## Finding a crystal with a given density among crystals that contain selenium

We search 9 crystals that contain selenium for one with a density of 4.851 g/cm³, within 0.100 g/cm³. One candidate at a time is calculated with rev-vdW-DF2 in VASP.

The mean atomic mass is known for all candidates and is given below.

| candidate | mean atomic mass (u) |
|---|---|
| ZrSn2Se6 (C2/m) | 89.16 |
| Fe2SeSO (P-6m2) | 47.74 |
| W2Mo2Te3Se5 (P3m1) | 111.44 |
| VPt3Se7S (P3m1) | 101.75 |
| Ge2Sb4Te7Se (Cm) | 114.61 |
| VSeS (R-3m) | 53.99 |
| HfPtSe2S2 (Cm) | 99.27 |
| Sn2SeS3 (C2/m) | 68.76 |
| ZrVPtSe6 (P3m1) | 90.12 |

For crystals that contain selenium, earlier results give a useful rule: when the mean atomic mass is higher, the density is mostly higher too. The choice below follows this rule. We start with ZrSn2Se6, which gives 5.677 g/cm³. To lower the result, we choose a lower mean atomic mass. The candidate Sn2SeS3 (68.76 u) gives 4.764 g/cm³. This result is within the tolerance, so this is the crystal being sought.